### Target minimum direct gap in crystals of space group Pm

We calculate the minimum direct gap of 11 crystals of space group Pm one after the other with LDA in VASP 6.6.1, until a value lies within 0.100 eV of 1.243 eV.

Values of volume per atom from earlier calculations are available for all candidates and are shown in the following table.

```
candidate    volume per atom (Å³)
Mg3Cd4HgS8                 23.330
HfSi5N8                    11.247
Mg3Cd4HgSe8                26.707
Hf2SiN4                    13.902
AlGaSbP                    23.726
Al2In2SbAs3                26.210
In4SeS3                    22.862
CaCdSn2O4                  17.380
AlBN2                       9.178
Mg3Cd4HgTe8                32.964
KNaH4N2                    10.735
```

Within crystals of space group Pm, earlier results link a larger volume per atom to a smaller minimum direct gap in most cases. Candidates are chosen with this in mind.

Candidate 1, Mg3Cd4HgTe8, yields 0.823 eV. That is too low, so a crystal with a smaller volume per atom comes next: Mg3Cd4HgSe8, with a volume per atom of 26.707 Å³. It gives 0.721 eV. Contrary to the rule of thumb, Mg3Cd4HgSe8 lies further from the target than the previous candidate. The volume per atom evidently does not decide the outcome alone, and the search goes on. To bring the value up, Mg3Cd4HgS8 is chosen for its smaller volume per atom of 23.330 Å³. It yields 1.241 eV. This crystal fits the requirement within the tolerance, which completes the search after three runs.